The aim here is to find which of 8 crystals that contain indium has a Debye temperature of 610.23 K within 20.00 K, calculating the Debye temperature with MACE-MPA-0 in MACE 0.3.16 for one candidate at a time. Previous calculations supply the volume per atom for all candidates, listed in the table that follows.

```
candidate       structure  volume per atom (Å³)
Al2In2Sb3As          Amm2                  31.1
Al3In2N5             R-3m                  10.3
ZrInNi2          P6_3/mmc                  16.3
In4SbP2N              R3m                  25.8
ScAlInN3             P3m1                  11.0
InAgSn2             P-6m2                  27.1
Li3InMo2As2O14        P-1                  12.6
AlIn2As2P            P3m1                  26.4
```

Among crystals that contain indium, a larger volume per atom has mostly gone along with a lower Debye temperature in earlier results, which served as a guide in this search.

The first calculation, for InAgSn2, gives a Debye temperature of 118.02 K. As the result falls short of the target, Al3In2N5, with a smaller volume per atom of 10.3 Å³, is calculated next and gives 699.44 K. A linear estimate from the two latest results places the target near a volume per atom of 12.9 Å³, so Li3InMo2As2O14, whose volume per atom of 12.6 Å³ is the closest among those remaining, is next. It gives 403.26 K. A linear estimate based on the last two results suggests a volume per atom of about 11.0 Å³. The nearest remaining candidate is ScAlInN3, at 11.0 Å³, with a result of 649.66 K. No untried candidate lies in the range where the search now points. The results so far, read together with the guiding rule, indicate a volume per atom between 11.0 Å³ and 12.6 Å³ for the wanted crystal, and every candidate not yet computed lies outside it. The search therefore concludes here, with ScAlInN3 at 649.66 K as the closest result.